The question was which biaxial strain in the (001) plane gave Na2TaNbO6 (P4/mmm) a density of 5.604 g/cm³, within 0.010 g/cm³. It was answered with calculations using PET-OMat-S in UPET 0.3.1. The set of settings at which runs could be made was restricted to -3, -2, -1 and 0 %.

At 0 %, the first run gave 5.421 g/cm³. At this point the result was too low. It is known that stretching a crystal usually lowers its density. The search therefore moved to -1 %, which gave 5.512 g/cm³. The last two runs, joined by a straight line, pointed to about -2.0 %. At -2 %, the closest available setting, the result was 5.605 g/cm³. This met the tolerance, and no further runs were needed. In total, three runs were made.